To find the biaxial strain in the (001) plane at which Ni3PtSi4 (Pm) has a density of 7.65 g/cm³ (within 0.01 g/cm³), I ran a series of PBE calculations with CP2K 2026.2. Only 0, +0.5, +1 and +1.5 % are available as settings for the runs.

The first run, at 0 %, gives 7.69 g/cm³. The value so far is too high, and since stretching a crystal usually lowers its density, the next setting to try is +1 %, which gives 7.61 g/cm³. From a straight line through the last two runs, the target should be met at around +0.50 %. The closest setting is +0.5 %, and it gives 7.65 g/cm³. The result is within the tolerance, which ends the search after three runs.